The aim is to find, among 10 crystals that contain iron, a crystal whose net spin moment per atom is 0.733 μB within 0.050 μB. Each candidate is calculated in turn with PBE in Quantum ESPRESSO 7.5.

Each candidate's density of states near the Fermi level is known from earlier calculations and appears in the following table.

| candidate | structure | DOS within 0.2 eV of the Fermi level (states/eV per atom) |
|---|---|---|
| Fe3Ni2 | I4/mmm | 0.633 |
| FeRuBi2O6 | Cm | 0.480 |
| Fe4CoNi2Pt | P4mm | 1.113 |
| Mn2FeCo | F-43m | 1.028 |
| FeNiAu2 | P4/mmm | 1.289 |
| Ca2TaFeO6 | P4/mmm | 0.275 |
| MnFe3B4 | Pm | 0.622 |
| FeNi | P4/mmm | 0.626 |
| Fe3Pd2 | I4/mmm | 0.682 |
| YFeAsS | P4/nmm | 0.559 |

Within crystals that contain iron, density of states near the Fermi level and net spin moment per atom mostly rise together in earlier results, with a higher density of states near the Fermi level giving a larger net spin moment per atom. This guides which candidate comes next. First up is Fe4CoNi2Pt, with a result of 1.856 μB. That is too high, so a crystal with a lower density of states near the Fermi level comes next: FeRuBi2O6, with 0.480 states/eV per atom. It gives 0.584 μB. The last two results, joined by a straight line, suggest a density of states near the Fermi level of about 0.554 states/eV per atom. Among the remaining crystals, YFeAsS at 0.559 states/eV per atom is closest. It gives 0.477 μB. Against expectation, the value for YFeAsS moves off target. Other factors besides density of states near the Fermi level play a part, and the search goes on. Since the value is too low, Fe3Pd2 follows, with its higher density of states near the Fermi level of 0.682 states/eV per atom. The result is 1.774 μB. A linear estimate puts the target near a density of states near the Fermi level of 0.583 states/eV per atom, so MnFe3B4, the nearest remaining at 0.622 states/eV per atom, comes next. The result is 0.702 μB. This crystal is the one that was looked for, so the search ends here.